## Adjustment of pressure toward a set lattice parameter c for SrSc2NbO6 (R32)

At which pressure does the lattice parameter c of SrSc2NbO6 (R32) come to 13.3198 Å, within 0.0200 Å? This was answered with PBEsol calculations in Quantum ESPRESSO. Runs were possible only at 0, 1.5, 3, 4.5 and 6 GPa.

A first calculation at 0 GPa returned 13.6747 Å.

The value so far was too high. Since pressure usually shortens the lattice parameters, the next run used 3 GPa, which gave 13.4927 Å.

A linear estimate from the last two runs put the target near 5.8 GPa. The run at 6 GPa, the closest setting available, gave 13.3306 Å.

That met the target of 13.3198 Å within the tolerance, which closed the search.

The table below records every run from this study in the order it was carried out.

```
pressure (GPa)	c (Å)
0	13.6747
3	13.4927
6	13.3306
```